This section finds the thickness of a film with (001) faces giving TiO2 (I4_1/amd) a band gap of 1.779 eV, within 0.008 eV, using r2SCAN calculations in the unnamed code. Calculations are available only at 4.9, 9.7, 14.6 and 19.4 Å.

Starting value: 2.205 eV at 4.9 Å. After the first run, at a boundary setting, the value exceeded the target. The search continues on the one remaining side with 14.6 Å, which yields 1.775 eV. This value meets the target within the tolerance, and the search is finished after two runs.